We search 8 crystals of space group R-3m for a formation energy of −0.442 eV/atom, within 0.090 eV/atom, calculating one candidate at a time with MACE-MPA-0 in MACE 0.3.16.

The table below collects the mean nearest-neighbour distance of each candidate, as earlier calculations give it.

| candidate | mean nearest-neighbour distance (Å) |
|---|---|
| HfGeO4 | 2.090 |
| ZrTiN2 | 2.188 |
| Zr2HfGe2O10 | 2.097 |
| Al2NiAg | 2.564 |
| Ta4WC5 | 2.222 |
| Ni3Sn2S2 | 2.347 |
| Zr2V3Fe | 2.715 |
| MnCoS2 | 2.425 |

Earlier results for crystals of space group R-3m show that those with a larger mean nearest-neighbour distance mostly have a higher formation energy. We use that to pick which candidate to try. First up is ZrTiN2. It comes out at −1.708 eV/atom. That is too low, so we pick a crystal with a larger mean nearest-neighbour distance: MnCoS2, at 2.425 Å, which gives −0.311 eV/atom. Fitting a straight line to the last two results, we land at a mean nearest-neighbour distance of roughly 2.403 Å. Among those left, Ni3Sn2S2 is closest with 2.347 Å, and it gives −0.385 eV/atom. So this is the crystal we are looking for, and we stop after three runs.